# Searching films with (11-20) faces for a given surface energy

Target: surface energy equal to 0.54 J/m² within 0.04 J/m², among 10 films with (11-20) faces. Method PET-OMat-S, code UPET 0.3.1, one candidate per run. For reference, here is the mean nearest-neighbour distance of every candidate, taken from earlier calculations:

| candidate | crystal structure | film | mean nearest-neighbour distance (Å) |
|---|---|---|---|
| Al4GaSb2As3(11-20) | R3m | 4.2 Å | 2.47 |
| AlInSbP(11-20) | R3m | 10.7 Å | 2.49 |
| In2SbAs(11-20) | P3m1 | 6.8 Å | 2.71 |
| GaInP2(11-20) | P3m1 | 6.1 Å | 2.41 |
| Ge4SnTe4S(11-20) | R3m | 8.4 Å | 2.73 |
| PdRuSi4(11-20) | R-3m | 8.0 Å | 2.43 |
| Ba3NaN(11-20) | P6_3/mmc | 8.3 Å | 3.01 |
| SiPbC2(11-20) | P3m1 | 8.5 Å | 2.00 |
| CdPb3S4(11-20) | R-3m | 6.2 Å | 2.64 |
| CoCu2Ru(11-20) | P3m1 | 3.9 Å | 2.43 |

For films with (11-20) faces, previous results show a trend: larger mean nearest-neighbour distance, mostly lower surface energy. The choice of candidates follows it. PdRuSi4(11-20) first: 1.10 J/m². Since the value is too high, a larger mean nearest-neighbour distance is needed. CdPb3S4(11-20), with 2.64 Å, gives 0.40 J/m². The result is too low. AlInSbP(11-20), whose mean nearest-neighbour distance is 2.49 Å and so smaller, gives 0.52 J/m². This crystal meets the target within the tolerance. Total: three runs.